## On finding a specified bulk modulus among crystals that contain lead

One of 14 crystals that contain lead is to be identified whose bulk modulus comes to 56.66 GPa, within 7.00 GPa. The candidates are calculated in turn with PET-OMAD-S in UPET. The following table lists the candidates together with their volume per atom, taken from earlier calculations.

```
candidate   structure  volume per atom (Å³)
SiPb2C             Cm                  21.3
SnPbC2          P-4m2                  17.0
PbTiO3           P4mm                  12.6
LuPd2Pb       Heusler                  19.0
MgPb3S4          R-3m                  23.6
Ti2CdPb          Imma                  18.9
Mo6SnPb          Pm-3                  16.5
Mg2ZnPbTe4         Cm                  32.3
Hf2W2PbS6      P4/mmm                  19.1
Si2PbN4            Cc                  11.9
IrPb             R-3m                  19.4
CsPbBrCl2      P4/mmm                  37.1
CsPbICl2       P4/mmm                  39.7
Sn3PbTe4        Pm-3m                  31.7
```

In earlier results for crystals that contain lead, the volume per atom and the bulk modulus mostly move in opposite directions, a larger volume per atom corresponding to a lower bulk modulus. This trend directs the search. For IrPb, the first candidate, the calculation gives 141.07 GPa. Being above the target, the result points to a crystal with a larger volume per atom. For Sn3PbTe4, with 31.7 Å³, the calculation gives 42.13 GPa. Being below the target, the result points to a crystal with a smaller volume per atom. For MgPb3S4, with 23.6 Å³, the calculation gives 58.15 GPa. Since this crystal matches the target of 56.66 GPa, the search concludes with it.